## Search over strain along [0001] under uniaxial stress for a target density in Hf2NbN3 (P-3m1)

This search aimed to find the strain along [0001] under uniaxial stress that brings the density of Hf2NbN3 (P-3m1) to 12.22 g/cm³, within 0.01 g/cm³. All runs used PBEsol in Quantum ESPRESSO 7.5. Only the settings 0, +1.5, +3 and +4.5 % were available for the runs.

Starting at 0 %, we obtained 12.29 g/cm³. Because stretching a crystal usually lowers its density and the last result was too high, the next setting followed directly: +1.5 %. Its run gave 12.22 g/cm³. The value was within the tolerance, so we stopped after two runs.